Setting the biaxial strain in the (001) plane so that Zr3HfO8 (Pm) has the required in-plane stress

Problem: at which biaxial strain in the (001) plane does the in-plane stress of Zr3HfO8 (Pm) reach -3.331 GPa, to within 0.600 GPa? This is answered by calculations with MACE-MPA-0+D3(BJ) in MACE. Restrict the search to -2.4, -1.2, +1.2 and +2.4 %, since these are the only settings at which runs can be carried out.

We start at +1.2 % and obtain 3.020 GPa. The value so far is too high. Since more stretching needs more tensile stress, the next setting to try is -1.2 %, which gives -3.359 GPa. This is within the tolerance of the target, so the search ends here. Exactly -3.331 GPa corresponds, by interpolation, to about -1.19 %.